At which biaxial strain in the (0001) plane does the volume per atom of Si5Ge3 (P3m1) reach 20.436 Å³, within 0.050 Å³? Calculations with PBE in VASP 6.6.1 answer this. Calculations are available only at the following settings: -3, -2, -1 and 0 %.

The search begins at -1 %, where the result is 21.158 Å³. The value so far is too high. Since stretching a crystal usually gives it more volume, the next setting should lie on the side this indicates, so we try -3 %. It gives 20.449 Å³. The result lies within the tolerance, so no further runs are needed.